**Selecting the strain along [111] under uniaxial stress for a given mean nearest-neighbour distance in HfNF (half-Heusler)**

Calculations with PET-MAD-S 1.6+D3(BJ) in UPET are used to find the strain along [111] under uniaxial stress at which the mean nearest-neighbour distance of HfNF (half-Heusler) matches 2.174 Å, with a tolerance of 0.003 Å. Runs were possible at -3.6, -2.4, -1.2 and 0 % only, and the discussion below is confined to these settings.

As a starting point, the calculation at 0 % gives 2.219 Å. At −1.2 %, the calculation gives 2.195 Å. This setting was selected because the preceding value was too high and because stretching a crystal usually moves its atoms apart. From the last two runs, a linear estimate gives about −2.2 %. Of the available settings, −2.4 % lies closest, and it yields 2.174 Å. As this value is within the tolerance of the target, the search is concluded, having required three runs in total.